Target effective hole mass: a search over crystals that contain lead

The aim is to find, among 12 crystals that contain lead, one with an effective hole mass of 1.3 mₑ (tolerance 0.1 mₑ). Each candidate is calculated in turn with SCAN in VASP. These calculations use structures relaxed with PBE. The band gap of each candidate is known from earlier calculations and listed below.

| candidate | structure | band gap (eV) |
|---|---|---|
| PbBrF | P4/nmm | 2.9 |
| Cs2Pb2Br3Cl3 | Amm2 | 2.3 |
| ZnPb4Te3S2 | Cm | 0.9 |
| SrSn2PbO6 | I-42m | 1.8 |
| Pb5Te4S | I4/mmm | 0.6 |
| Cs2SnPbBr3Cl3 | Pm | 1.7 |
| CaHfTiPbO6 | P-42_1m | 2.3 |
| HfAl2PbO6 | Imm2 | 3.5 |
| Hf2TiSnPb4O12 | Imm2 | 2.7 |
| PbClF | P4/nmm | 3.7 |
| Zr2Pb3O7 | I4/mmm | 2.4 |
| MgPb2SeS2 | Immm | 0.8 |

The choice is guided by earlier results for crystals that contain lead: where the band gap is larger, the effective hole mass is mostly larger.

For Cs2SnPbBr3Cl3, the first candidate, the result is 0.2 mₑ. Too low. Next is HfAl2PbO6, with the larger band gap of 3.5 eV, giving 1.3 mₑ. This lies close enough to the target of 1.3 mₑ, which makes this crystal the answer.